Which of these 9 films with (110) faces has an ionisation energy of 5.9 eV, within 0.1 eV? The ionisation energy is calculated with LDA in CP2K, one candidate at a time. Before these calculations, all structures had been relaxed with PBEsol. The band gap of each candidate comes from earlier calculations and is collected in the following table.

\begin{tabular}{lrrr}
\hline
candidate & crystal structure & film & band gap (eV) \\
\hline
MgZn2O3(110) & – & 9 Å, Mg at the surface & 0.680 \\
MgSiP2(110) & I-42d & 12.2 Å & 1.143 \\
CsBrF(110) & I4/mmm & 9.1 Å & 2.493 \\
Si4PN3O2(110) & – & 9 Å, P at the surface & 1.827 \\
ZrGeTe4(110) & Cmc2\_1 & 7.7 Å & 0.545 \\
Al7Sb2As5(110) & – & 14 Å, Sb at the surface & 0.335 \\
SnSiO4(110) & C222\_1 & 15.3 Å & 2.463 \\
ScP(110) & rock salt & 3.7 Å & 0.649 \\
Si4AsN3O2(110) & – & 9 Å, As at the surface & 0.829 \\
\hline
\end{tabular}

For films with (110) faces, earlier results point to a simple pattern: the band gap and the ionisation energy tend to rise together. A larger band gap mostly means a higher ionisation energy, and the choice follows from that.

1. Starting with Si4AsN3O2(110), the calculation gives 5.5 eV.
2. To bring the value up, a crystal with a larger band gap is needed. Si4PN3O2(110), with a band gap of 1.827 eV, gives 5.9 eV.

With 5.9 eV, Si4PN3O2(110) meets the target of 5.9 eV, after two runs.